Using the unnamed code with PBEsol, we locate the biaxial strain in the plane normal to [001] at which CsPbBr3 (cubic perovskite) reaches a volume per atom of 38.8 Å³ to within 0.1 Å³. The available settings are limited to -2.4, -1.8, -1.2, -0.6 and 0 %.

Our starting point is 0 %, with a result of 40.5 Å³. The current value is too high. Since stretching a crystal usually gives it more volume, the next run uses -1.2 % and gives 39.6 Å³. From a straight line through the two most recent runs, the target lies at roughly -2.27 %. At -2.4 %, the closest available setting, we find 38.8 Å³. This lies within the tolerance of the target, and the search ends here.